Ti3NbC4 (Pmmm): in-plane stress against biaxial strain in the (001) plane

Target: an in-plane stress of 11.51 GPa for Ti3NbC4 (Pmmm), within 1.00 GPa. The biaxial strain in the (001) plane is varied in PET-OMAD-S runs with UPET 0.3.1. Runs are possible only at -2.4, -1.2, +1.2 and +2.4 %.

At −1.2 %, the first run gives −6.59 GPa. More stretching needs more tensile stress. With the current value too low, the next setting is +1.2 %, which yields 5.75 GPa. A straight line through the last two runs reaches the target at about +2.3 %. The nearest available setting, +2.4 %, gives 11.21 GPa. This meets the target of 11.51 GPa within tolerance, and no further runs are needed.